For Sn2SeS3 (P3m1), we seek the biaxial strain in the (0001) plane that yields a minimum direct gap of 1.10 eV to within 0.02 eV, by means of LDA calculations in VASP. Structural relaxation was carried out beforehand at the PBE+D3(BJ) level. The search is restricted to the discrete settings -1, 0, +1 and +2 %.

An initial run at 0 % yields 1.06 eV. The value so far is below the target. To establish the direction of change, a second run is made at -1 %, returning 1.10 eV. At -1 %, the value of 1.10 eV lies within tolerance, concluding the search after two runs.